The pressure at which Ti3Cu5IrW (Amm2) reaches a desired lattice parameter c

At which pressure does the lattice parameter c of Ti3Cu5IrW (Amm2) reach 13.8686 Å, within 0.0040 Å? Calculations with LDA in SIESTA 5.4.2 answer this. Only the settings 0, 2, 4, 6 and 8 GPa are available for calculation.

Starting at 0 GPa, we get 13.9344 Å. The value so far is too high. Since pressure usually shortens the lattice parameters, the next run moves to 4 GPa, which gives 13.8880 Å. Fitting a straight line to the last two runs, we expect the target at about 5.7 GPa. The run at 6 GPa, the nearest setting, returns 13.8666 Å. That is within the tolerance, so the search stops here.